This example asks at which pressure the minimum direct gap of Ga2TeS2 (I4_1md) equals 2.24 eV, to within 0.01 eV. We answer it by calculations in VASP with TPSS. The crystal structures were relaxed beforehand with PBEsol, a different method from the one used for these values. Calculations are available only at the following settings: 0, 1, 2 and 4 GPa.

At 0 GPa, the first calculation gives 2.29 eV. Since the first run already sat at one end of the range of settings and its value was too high, the remaining candidates all lie on one side of it. Of these, 2 GPa comes next, and it gives 2.19 eV. Taking the last two runs and joining them with a straight line, we expect the target at roughly 1.0 GPa. The closest available setting, 1 GPa, gives 2.24 eV. The search therefore ends after three runs, since the result is within the tolerance.